Search among films with (110) faces for a target work function

This section looks for a work function of 3.52 eV among 9 films with (110) faces, with a tolerance of 0.07 eV. Calculations use PBEsol in VASP 6.6.1 and are done one by one.

The table below lists the mean nearest-neighbour distance of each candidate from earlier calculations.

```
candidate      crystal structure                     film  mean nearest-neighbour distance (Å)
NbC(110)                       –  13 Å, Nb at the surface                               2.1692
InPd(110)              CsCl type                    6.9 Å                               2.7604
Li2SnPb(110)             Heusler                    9.9 Å                               2.9933
LuSe(110)              rock salt                    5.9 Å                               2.7234
Ca(110)                        –  10 Å, Ca at the surface                               3.8152
LuZnInNi(110)              F-43m                    4.6 Å                               2.5982
FeCo2Ru(110)                   –   8 Å, Ru at the surface                               2.3887
SnSe(110)              rock salt                    6.4 Å                               2.8901
Al2CuIr(110)              P4/mmm                    4.2 Å                               2.5472
```

Among films with (110) faces, earlier results link a larger mean nearest-neighbour distance to a smaller work function in most cases. We use this to choose.

The first candidate is FeCo2Ru(110). Its work function comes out at 5.02 eV.

To bring the value down, a crystal with a larger mean nearest-neighbour distance is chosen. This is Li2SnPb(110) (2.9933 Å), which gives 3.50 eV.

This crystal is the one that was looked for.